### Search among crystals of space group Im-3 for a crystal with a prescribed lattice parameter a

It was to be determined which of 11 crystals of space group Im-3 has a lattice parameter a of 7.42 Å within 0.03 Å. Candidates were calculated one after the other using VASP at the PBE+U level. Known values of the mean atomic mass for the candidates are listed as follows.

```
candidate    mean atomic mass (u)
SrCr3Fe4O12                    33
LaMg3Mn4O12                    31
SrMn4Ni3O12                    34
YCo3Ni4O12                     35
Mn3Ni4SnO12                    36
EuRu4P12                       55
BaCo3Ir4O12                    64
LiCr7O12                       28
BaMn4Zn3O12                    37
EuRu4Sb12                     119
YFe4Ni3O12                     34
```

The selection is guided by earlier results for crystals of space group Im-3, in which a higher mean atomic mass mostly went with a larger lattice parameter a.

1. For LaMg3Mn4O12, calculated first, the result was 7.46 Å.
2. Since the last result was too high, a candidate with a lower mean atomic mass was taken. For LiCr7O12 (28 u), 7.42 Å was obtained.

This crystal meets the tolerance and is recorded as the result of the search, which required two runs.